The aim is to find the share of Sc replaced by Al at which the mean nearest-neighbour distance of ScIr (CsCl type) reaches 2.6358 Å, to within 0.0090 Å. This is answered with PET-OMAD-S calculations in UPET 0.3.1. Runs may be carried out at 0, 25, 50, 75 and 100 %, and at no other settings.

At 50 %, the starting point, the result is 2.6736 Å. That is too high, but which way to go is not yet known from one run. A trial at 25 % gives 2.7167 Å.

The last two points, joined by a straight line, meet the target at around 72 %. Taking the nearest available setting, 75 %, the result is 2.6315 Å. This falls within tolerance, so the search is complete after three runs.

The following table sets out all of the runs above, in the order in which they were performed.

\begin{tabular}{lr}
\hline
share replaced (\%) & mean nearest-neighbour distance (Å) \\
\hline
50 & 2.6736 \\
25 & 2.7167 \\
75 & 2.6315 \\
\hline
\end{tabular}